The question is which of 9 films that contain bismuth has an ionisation energy of 4.6 eV, within 0.1 eV. The ionisation energy is calculated with PBEsol in GPAW 26.7.0, one candidate at a time.

The table below lists the candidates together with their band gap, taken from earlier calculations.

| candidate | crystal structure | film | band gap (eV) |
|---|---|---|---|
| Bi2Sb2Te3Se3(010) | C2/m | 4.2 Å | 1.305 |
| TlBiS2(11-20) | R-3m | 4.1 Å | 1.854 |
| BiP(11-20) | R3m | 10.2 Å | 0.251 |
| Sc2BiSBrO3(101) | – | 7 Å, S at the surface | 2.885 |
| ZrCoBi(110) | half-Heusler | 4.3 Å | 0.151 |
| AgBi2S3Br(010) | P2_1/m | 10.0 Å | 1.091 |
| CuBiS2(010) | Pnma | 9.7 Å | 0.503 |
| Cd4BiPCl2(11-20) | – | 9 Å, Bi at the surface | 0.664 |
| NbSi2BiO8(100) | I-4m2 | 3.4 Å | 1.194 |

For films that contain bismuth, earlier calculations indicate that the ionisation energy is mostly higher where the band gap is larger. The search made use of this.

Starting with AgBi2S3Br(010), the calculation gives an ionisation energy of 5.3 eV. This is too high, so a crystal with a smaller band gap is taken next: CuBiS2(010), with a band gap of 0.503 eV. It gives 4.8 eV. A straight line through the last two results puts the target at a band gap of about 0.268 eV. Of the remaining candidates, BiP(11-20) comes closest with 0.251 eV, and it gives 4.5 eV. Its result meets the target of 4.6 eV within the tolerance, which identifies it as the crystal sought.